The question for MgCdGeSnO6 (R3) is at which biaxial strain in the (0001) plane its density reaches 6.652 g/cm³, within 0.020 g/cm³. We are answering it with PBEsol calculations in GPAW 26.7.0. Only -3, -1.5, 0, +1.5 and +3 % are open to us as settings for the runs.

The first run, at -1.5 %, gives 6.531 g/cm³. Our current value is too low, and stretching a crystal usually lowers its density. That tells us which side to search, so the next setting was -3 %, giving 6.644 g/cm³. We are now within the tolerance of the target, so no further runs are needed. In total the search took two runs.